Which of the crystals of space group Cmcm that contain oxygen has the wanted effective electron mass

Among 8 crystals of space group Cmcm that contain oxygen, we look for one with an effective electron mass of 1.030 mₑ, within 0.050 mₑ. Each candidate is calculated in turn with mBJ in VASP. The structures used here had first been relaxed with r2SCAN. The candidates and their band gaps, as found in earlier calculations, are these:

| candidate | band gap (eV) |
|---|---|
| CaSO4 | 8.350 |
| BaSrZr2O6 | 4.358 |
| Ca3Sn2O7 | 4.018 |
| Sn2Pb3O7 | 2.986 |
| CaZrO3 | 4.641 |
| TaSbO5 | 2.690 |
| MnSO4 | 4.031 |
| WO3 | 2.451 |

Earlier results for crystals of space group Cmcm that contain oxygen show that those with a larger band gap mostly have a larger effective electron mass. This guides the choice among the candidates.

For TaSbO5, calculated first, the result is 0.437 mₑ. The result is below the target. We turn to MnSO4, whose band gap is larger at 4.031 eV, and obtain 1.856 mₑ. The last two results, joined by a straight line, reach the target at a band gap of about 3.250 eV. Next comes Sn2Pb3O7, the closest left at 2.986 eV, which gives 1.017 mₑ. Its value matches the target of 1.030 mₑ within the tolerance, so this is the crystal the search looked for.